A crystal with the target elastic constant C44 among crystals that contain tin

Which of these 11 crystals that contain tin has an elastic constant C44 of 41.7 GPa, within 1.0 GPa? I answered this with LDA calculations in CP2K, one candidate after another.

I list the formation energy of each candidate here, as known from earlier calculations.

```
candidate             formation energy (eV/atom)
SnSb2Te2Se2 (R-3m)                       -0.1213
Cd2Sn2TeSe3 (P4/mmm)                     -0.3568
ZnSnAsP (P3m1)                           -0.1280
Si2Ge3Sn (I-4m2)                          0.0689
Sn2TeSeS2 (P3m1)                         -0.3087
GeSnTeSe (R3m)                           -0.2203
Sn3N4 (P6_3/m)                           -0.0054
SnS2 (Fd-3m)                             -0.4896
SnS2 (P6_3mc)                            -0.4967
SnSeS (P-3m1)                            -0.4000
GeSnSeS (P3m1)                           -0.2778
```

In earlier results for crystals that contain tin, the formation energy and the elastic constant C44 mostly rise together, with a higher formation energy usually meaning a higher elastic constant C44. This guides my choice.

1. My first calculation is for Si2Ge3Sn. The result is 62.2 GPa.
2. That is too high, so I take a crystal with a lower formation energy: ZnSnAsP, with -0.1280 eV/atom. It gives 23.3 GPa.
3. The last two results define a straight line that reaches the target at a formation energy of about -0.0349 eV/atom. Of the candidates not yet calculated, Sn3N4 (-0.0054 eV/atom) is closest, and its result is 41.4 GPa.

So this is the one, found after three runs.